Matching a wanted maximum gap near the Fermi level among point defects in crystals that contain lead

We have 15 point defects in crystals that contain lead and want one with a maximum gap near the Fermi level of 0.81 eV, allowing 0.07 eV. Calculations with PBE in VASP are made for one candidate at a time.

Earlier calculations have already provided the distance to the site's neighbours for all candidates. They are collected in the following table.

```
candidate,crystal structure,defect,mean distance to neighbours (Å)
PbTiO3,P4mm,"In-doped, cell of 30 atoms",2.31
Pb8Te7Se,C2/m,6.25% Sb,3.15
Ag2PbO2,C2/c,12.5% Zn,1.88
MgSn2PbO6,R3,"N-doped, cell of 30 atoms",2.15
Pb6Te5Se,C2/m,"As-doped, cell of 24 atoms",3.05
Pb2TeS,R-3m,"14.3% Se, −1.5% biaxial strain in the (0001) plane",3.09
ZrFe2PbO6,R3,"Ba-doped, cell of 40 atoms",2.68
Cs2PbCl6,Fm-3m,"Ga-doped, cell of 36 atoms",2.39
Si2PbN4,I-42d,"Ga-doped, cell of 28 atoms",1.95
SrTi2PbO6,I4mm,"Hf-doped, cell of 30 atoms",2.04
PbS,rock salt,25% Au,2.95
MgPbSeS,R3m,"P-doped, cell of 28 atoms",2.73
SnPb2S3,P2_1/m,"Al-doped, cell of 24 atoms",2.51
Cu2PbO2,C2/c,12.5% Zn,1.93
MgPb2SeS2,Immm,"Al-doped, cell of 30 atoms",2.59
```

For point defects in crystals that contain lead, earlier results suggest that distance to the site's neighbours and maximum gap near the Fermi level mostly move in opposite directions. A candidate with a larger distance to the site's neighbours is therefore likely to have a smaller maximum gap near the Fermi level, and we choose accordingly.

1. Starting with Hf-doped SrTi2PbO6, we obtain 1.99 eV.
2. The value lies above the target. Moving to a larger distance to the site's neighbours, we calculate PbS with 25% Au, whose distance to the site's neighbours is 2.95 Å, and get 0.20 eV.
3. A linear estimate from the last two results points to a distance to the site's neighbours of about 2.64 Å. Of those left, Ba-doped ZrFe2PbO6 is nearest at 2.68 Å. It gives 0.85 eV.

This crystal meets the requirement, which completes the search.